Screening crystals of space group R3m by bulk modulus

This entry identifies which of 10 crystals of space group R3m has a bulk modulus of 105.2 GPa, within 5.0 GPa. It calculates the bulk modulus for one candidate at a time with SevenNet-0 in SevenNet. Each candidate already has a calculated mean nearest-neighbour distance from earlier work, listed here:

```
candidate    mean nearest-neighbour distance (Å)
Cd2SeS                                    2.6027
MgAlGa3CdO8                               1.9899
Sc2Al2SiC2                                2.1906
ZrHfPb2O6                                 2.1308
AlB4As4N                                  1.9513
Si4Ge2SnC3                                2.0818
Zn2CuGeO4                                 1.9793
AlInBiSb                                  2.7687
Ga5Sb2As2P                                2.5020
Si6GeC7                                   1.9017
```

In earlier results for crystals of space group R3m, the bulk modulus is mostly lower when the mean nearest-neighbour distance is larger. The candidates are chosen with this in mind.

The search starts with MgAlGa3CdO8, whose bulk modulus comes out at 162.1 GPa. That is too high, so the next candidate has a larger mean nearest-neighbour distance: Sc2Al2SiC2, with a mean nearest-neighbour distance of 2.1906 Å. It gives 110.1 GPa. This crystal is the one the search looks for, so the search stops here.